### Finding a crystal with a given minimum direct gap among crystals of three elements

LDA calculations in GPAW are run on 15 crystals of three elements, one at a time, until one shows a minimum direct gap of 3.51 eV within 0.10 eV. The crystal structures had been relaxed with PBEsol before these calculations.

The candidates and their known mean atomic masses:

```
candidate  structure  mean atomic mass (u)
AlInAs2        P-4m2                 72.91
MgZn3O4           Cm                 35.56
ZnCN2          I-42d                 26.35
CdSb2O6        P-31m                 50.21
Bi4Te3S3          Cm                131.49
AlGaO3           R3c                 28.94
Hf3Si3N8          R3                 52.27
RbAuSe          Cmcm                120.47
HfSi2O6           C2                 36.74
Mg3ZnO4       P4/mmm                 25.29
K4BeP2          R-3m                 32.48
AlGa2Sb3        Imm2                 88.62
TaAgS3           R3c                 77.00
InHO2         Pmn2_1                 36.96
NaBiO3           R-3                 55.99
```

In earlier results on crystals of three elements, the minimum direct gap was mostly smaller for those with a higher mean atomic mass. This trend guides the choice. Hf3Si3N8 is calculated first and gives 2.67 eV. The last result is below the target, so K4BeP2 follows, whose mean atomic mass of 32.48 u is lower. It yields 0.80 eV. K4BeP2 goes against the rule of thumb, since its result lies further from the target. The mean atomic mass alone does not decide the outcome. Since the value falls short of the target, we pick Mg3ZnO4, with a lower mean atomic mass of 25.29 u. Its result is 3.53 eV. That matches the target of 3.51 eV, and the search among the crystals stops here.